## Search among crystals that contain hafnium for a given refractive index

Question: which of the 9 crystals that contain hafnium has a refractive index of 2.12, within 0.05? The refractive index is calculated with PBEsol in VASP 6.6.1, one candidate at a time. For each candidate, the minimum direct gap is already available from earlier calculations:

```
candidate              minimum direct gap (eV)
ZrHfTi2O8 (C222)                         2.240
Hf3TiO8 (I-42m)                          3.510
ZrHfSO3 (Pmm2)                           1.519
ZrHfSn2O8 (P-4m2)                        3.274
HfRhSb (half-Heusler)                    1.724
Hf2TiGeO8 (P2/m)                         2.195
ZrHfTeO3 (Pmm2)                          1.412
HfSiGe4N8 (R3m)                          1.893
HfSi2SnO8 (I-4m2)                        2.871
```

Earlier results for crystals that contain hafnium show that those with a larger minimum direct gap mostly have a lower refractive index. This guides the choice among the candidates.

Run 1, HfSiGe4N8: 2.70. The result exceeds the target. Next: HfSi2SnO8, whose minimum direct gap is larger (2.871 eV). Result: 1.99. Since the last result is too low, the next candidate has a smaller minimum direct gap: ZrHfTi2O8, at 2.240 eV, giving 2.35. No crystal found. The minimum direct gap sought lies between 2.240 eV and 2.871 eV, as follows from the results so far and the rule guiding the search. None of the remaining untried candidates has a minimum direct gap there. Closest value: 1.99, for HfSi2SnO8.